## Share of Sr replaced by Ba needed for a chosen lattice parameter a in SrCl2 (fluorite)

At which share of Sr replaced by Ba does the lattice parameter a of SrCl2 (fluorite) reach 7.135 Å, within 0.020 Å? We answer this with LDA calculations in SIESTA. We can only run the calculations at 0, 25, 50, 75 and 100 %.

We start at 75 %. The result is 7.060 Å. The value is too low, but the direction is not yet known. A second run at 100 % gives 7.137 Å. This lies within the tolerance of the target. The search took two runs.